## Which pressure gives PtTeS (P3m1) the volume per atom I want

I wanted the pressure at which PtTeS (P3m1) has a volume per atom of 20.57 Å³, to within 0.02 Å³. To find it, I ran vdW-DF-cx in SIESTA. I have 0, 0.5, 1 and 1.5 GPa to choose from when setting up runs, and nothing in between.

First run: 0 GPa, result 20.74 Å³. The result so far is too high. Since pressure lowers the volume per atom, I moved to 1 GPa, which gives 20.45 Å³. From a linear estimate over the last two runs, the target should be near 0.59 GPa. The nearest setting I can use is 0.5 GPa: 20.56 Å³. The target of 20.57 Å³ is met within the tolerance, and the search stops.